**A crystal with a set effective hole mass among crystals that contain hafnium**

Goal: among 14 crystals that contain hafnium, one with an effective hole mass of 0.38 mₑ, within 0.09 mₑ. Candidates run one by one with LDA in VASP 6.6.1. Geometries come from an earlier relaxation with PBEsol. From earlier calculations, the candidates have the following minimum direct gaps.

```
candidate	structure	minimum direct gap (eV)
Hf2CO6	C2	4.028
HfSi2SnO8	I-4m2	2.842
Sr2HfSnO6	P4/m	3.999
NaLaHf2O6	I-42m	4.008
Ba2Hf7Se16	R-3	1.287
HfP2S6	Fdd2	2.236
HfSnPb2O6	P4/m	2.271
Hf3Ge3N8	R3	1.373
HfZnSi2O7	C2	4.050
Zr2HfSnO8	Amm2	2.997
Zr3HfO8	Pm	4.327
ZrHf3Se8	I-42m	0.653
ZrHf3S8	I-42m	1.042
Ba2Hf7S16	R-3	1.703
```

In earlier results for crystals that contain hafnium, the effective hole mass is mostly larger when the minimum direct gap is larger. This is used to pick candidates.

First candidate: Hf2CO6, effective hole mass 2.77 mₑ.

The result is too high, so ZrHf3S8 follows, its minimum direct gap smaller at 1.042 eV. Result 0.38 mₑ.

That meets the target. The search ends with this crystal after two runs.